Search over share of Cd replaced by Zn for CdO (rock salt). Target Young's modulus: 118.67 GPa ± 3.00 GPa. Method MACE-MPA-0, program MACE 0.3.16. Runs are possible only at 0, 25, 50, 75 and 100 %.

Starting at 50 %: 140.88 GPa.

Result too high, direction unknown. At 75 %: 141.95 GPa.

The result moved away from the target, so 0 %, on the other side, is next: 113.43 GPa.

Straight-line estimate: 14 %. Next run at 25 %, the nearest available, returns 126.92 GPa.

The target of 118.67 GPa is bracketed by the neighbouring settings 0 % and 25 %, yet both results miss the tolerance. The nearer one is 0 %, giving 113.43 GPa. A straight line between them reaches 118.67 GPa at about 10 %. No available setting meets the target.

Runs so far, in the order they were carried out:

| share replaced (%) | Young's modulus (GPa) |
|---|---|
| 50 | 140.88 |
| 75 | 141.95 |
| 0 | 113.43 |
| 25 | 126.92 |